For AlN (wurtzite), the thickness of a film with (10-10) faces is varied until the surface energy comes within 0.008 J/m² of 2.094 J/m², with each setting calculated in Quantum ESPRESSO 7.5 at the PBE level. Runs are restricted to the settings 5.4, 8.1, 10.8 and 13.5 Å.

The initial setting is 13.5 Å, for which the calculation gives 2.119 J/m². With the first run made at a limit of the range and its value too high, settings on only one side are left for consideration. 10.8 Å is selected next. The result is 2.116 J/m².

The direction of the last step was correct, but its size was too small. A further step to 5.4 Å gives 1.962 J/m². The target is enclosed by the runs at 5.4 Å and 10.8 Å. A setting between them, 8.1 Å, is therefore chosen, and 2.094 J/m² is obtained. At 8.1 Å, the calculated value of 2.094 J/m² is sufficiently close to the target, so no further runs are needed.

A complete record of the runs is given in the following table, ordered as they were performed.

<table>
<tr><th>thickness (Å)</th><th>surface energy (J/m²)</th></tr>
<tr><td>13.5</td><td>2.119</td></tr>
<tr><td>10.8</td><td>2.116</td></tr>
<tr><td>5.4</td><td>1.962</td></tr>
<tr><td>8.1</td><td>2.094</td></tr>
</table>